At which share of Zn replaced by Cd does the volume per atom of MgZnSeS (R3m) reach 25.76 Å³, within 0.10 Å³? Calculations with PET-MAD-S 1.6 in UPET answer this. No setting other than 0, 33.3, 66.7 and 100 % can be run.

The first run, at 33.3 %, gives 23.66 Å³.

The value is too low. With only one point, the direction is unclear, so we try 100 %, which gives 25.72 Å³.

This lies close enough to the target of 25.76 Å³, and the search is complete after two runs.